# Finding a crystal with a chosen density of states near the Fermi level among crystals that contain tungsten

Which of 11 crystals that contain tungsten has a density of states near the Fermi level of 0.908 states/eV per atom, within 0.020 states/eV per atom? To find out, I calculated the density of states near the Fermi level with PBEsol in Quantum ESPRESSO 7.5 for one candidate after another. Earlier calculations give the mean nearest-neighbour distance for all candidates. I list them below.

```
candidate  structure  mean nearest-neighbour distance (Å)
V3WC4          Pm-3m                               2.0938
PtRuW6        P4/mmm                               2.7798
HfWO4           Cmmm                               2.0246
TaWCN            R3m                               2.1343
NbW2CN2         P3m1                               2.1716
Ta3W2N5        P-6m2                               2.1982
Al2NiW       Heusler                               2.5998
WSiC2         Pmc2_1                               1.9089
CuW           P4/nmm                               2.5662
WN           WC type                               2.1830
AlW2N3          Immm                               2.0288
```

For crystals that contain tungsten, the earlier data suggest a pattern: the mean nearest-neighbour distance and the density of states near the Fermi level mostly rise together. So when I needed a higher density of states near the Fermi level, I looked at candidates with a larger mean nearest-neighbour distance. The search began with WN, which gave a density of states near the Fermi level of 0.494 states/eV per atom. Since the result was too low, the next candidate needed a larger mean nearest-neighbour distance. I chose PtRuW6, with 2.7798 Å, and got 0.914 states/eV per atom. This crystal is the one I was looking for, so the search ends here.